The shear strain between [100] and [001] at which the band gap of BaSrZr2O6 (P4/mmm) reaches 4.817 eV, within 0.010 eV, is determined from calculations with HSE06@PBE in GPAW. All calculations were performed on structures previously relaxed with r2SCAN. Only the settings 0, +1.8, +3.6 and +5.4 % could be sampled in the runs.

Starting at 0 %, the calculation yields 5.085 eV.
Since the value at the extreme setting used first was too high, the search was continued on the only remaining side, with +3.6 %. A value of 4.920 eV was obtained.
A linear estimate from the last two runs places the target at about +5.8 %. The calculation is therefore performed at +5.4 %, the closest available setting, and yields 4.819 eV.
This result meets the target within the tolerance. The search was accordingly concluded, three runs having been made in all.